Among 13 crystals that contain niobium, we seek one with a density of states near the Fermi level of 0.34 states/eV per atom within 0.03 states/eV per atom. The calculations use r2SCAN as implemented in the unnamed code, one candidate at a time.

The following table lists the volume per atom of every candidate from earlier calculations.

| candidate | volume per atom (Å³) |
|---|---|
| Hf2Nb4C3 (C2/m) | 14.8 |
| Nb2PtIrMo4 (Pm) | 16.0 |
| NbVC (P3m1) | 12.5 |
| ZrNbSn2O6 (R3m) | 14.2 |
| NbRh3 (Cu3Au type) | 14.4 |
| Ti5Nb (Cm) | 17.4 |
| Ta2NbC3 (Immm) | 11.2 |
| NbMoSiC (P-6m2) | 13.3 |
| NbV4N5 (R-3m) | 9.0 |
| NbRuMo2 (F-43m) | 15.7 |
| TiNbSiGe (Cm) | 15.8 |
| Nb4MoCN4 (P3m1) | 10.8 |
| NbAlRu2 (P4/mmm) | 14.6 |

The choice of candidates follows a trend in earlier results for crystals that contain niobium. There, a larger volume per atom mostly comes with a higher density of states near the Fermi level.

We compute NbRuMo2 first and obtain 0.90 states/eV per atom.

The result is too high. We therefore pick a crystal with a smaller volume per atom: Nb4MoCN4, at 10.8 Å³. It gives 0.23 states/eV per atom.

By a linear estimate, the target corresponds to a volume per atom of about 11.6 Å³. Ta2NbC3, at 11.2 Å³, is the nearest remaining choice. It yields 0.30 states/eV per atom.

This falls short of the target. The next candidate has a larger volume per atom. We choose NbVC, with 12.5 Å³, which yields 0.41 states/eV per atom.

A total of four runs did not yield the wanted crystal. The search rule, together with these results, points to a volume per atom between 11.2 Å³ and 12.5 Å³. None of the untried candidates has a volume per atom within these bounds. The result closest to the target was that of Ta2NbC3, at 0.30 states/eV per atom.